For TiW2 (Cmmm), find the biaxial strain in the (001) plane at which the mean nearest-neighbour distance comes to 2.6983 Å within 0.0030 Å. Each run is a calculation with PBE in VASP 6.6.1. The setting must be one of -1.5, -0.75, 0, +0.75 and +1.5 %, as no other runs are possible.

At 0 %, the first run gives 2.7084 Å.

So far the result is too high, and stretching a crystal usually moves its atoms apart. This points to -1.5 % as the next setting. It gives 2.6721 Å.

Next comes -0.75 %, the available setting nearest to -0.42 %, where a straight line through the last two runs reaches the target. It gives 2.6915 Å.

As the target of 2.6983 Å sits between the results of the neighbouring settings -0.75 % and 0 % and neither is within the tolerance, no setting fits. -0.75 % is the closer of the two, at 2.6915 Å. Drawing a straight line between the two results, the target would be met at about -0.45 %.

The table below collects every run from the steps above, in the order they were carried out.

```
strain (%)  mean nearest-neighbour distance (Å)
0                                        2.7084
-1.5                                     2.6721
-0.75                                    2.6915
```